Which of 15 crystals that contain oxygen has a mean nearest-neighbour distance of 1.955 Å, to within 0.020 Å? Each candidate is calculated in turn with PBEsol in SIESTA.

The table below gives the known mean atomic mass of every candidate.

```
candidate           mean atomic mass (u)
SiO2 (P3_221)                       20.0
MgZn5O6 (Cm)                        37.3
NbAlPb2O6 (P4/mmm)                  63.0
AlCuSO (R3m)                        34.6
Hf2InCuO6 (R3)                      63.1
Sr2ZrOsO6 (P4/mmm)                  55.3
ZnCuO2 (P3m1)                       40.2
Cd2SiGeO6 (R-3)                     42.2
MgBe3O4 (P3m1)                      14.4
WMoO6 (P4/mmm)                      47.0
VO2 (rutile)                        27.6
MnFeBi2O6 (R3)                      62.5
TiSnO4 (Pnc2)                       38.4
HfSi3O8 (R3m)                       32.6
Y2CuO4 (I4/mmm)                     43.6
```

The choice is guided by earlier results for crystals that contain oxygen: in these, the mean nearest-neighbour distance is mostly larger where the mean atomic mass is higher. Starting with Hf2InCuO6, the result is 2.039 Å. The result exceeds the target, so a crystal with a lower mean atomic mass is needed. Sr2ZrOsO6, with 55.3 u, gives 2.166 Å. For Sr2ZrOsO6 the result moves away from the target, which shows that the mean atomic mass does not decide everything. As the result is too high, the search moves to a lower mean atomic mass, choosing MgZn5O6 (37.3 u). This gives 1.967 Å. The search is complete after three runs, as this is the crystal sought.